## Search over share of Ni replaced by Pt for the target Young's modulus of Ta2Ni (I4/mcm)

The goal is the share of Ni replaced by Pt that brings the Young's modulus of Ta2Ni (I4/mcm) to 140.4 GPa, with a tolerance of 0.4 GPa. The runs use EAM in LAMMPS. Our setup supports runs at 0, 25, 50, 75 and 100 % only.

At 50 %, the first calculation yields 141.6 GPa. The value lies above the target. A single run gives no direction, so we try 100 % next and obtain 162.5 GPa. Since the last step led away from the target, the next run goes to the opposite side, at 25 %, and returns 140.6 GPa. With the result inside the tolerance around the target of 140.4 GPa, the search finishes after three runs.